Which pressure gives Ba2ZrTiO6 (Pmm2) a mean nearest-neighbour distance of 2.146 Å, within 0.001 Å? Each run is a PET-OMat-S+D3(BJ) calculation in UPET. The available settings are 0, 2, 4 and 6 GPa, and no runs can be made at other values.

First run at 0 GPa: 2.151 Å. So far the result is too high. Because pressure usually brings the atoms closer together, the search moves to 4 GPa. The result there is 2.140 Å. The last two points put the target near 1.8 GPa on a straight line. Run at 2 GPa, the nearest available, gives 2.145 Å. This is within the tolerance, so the search ends.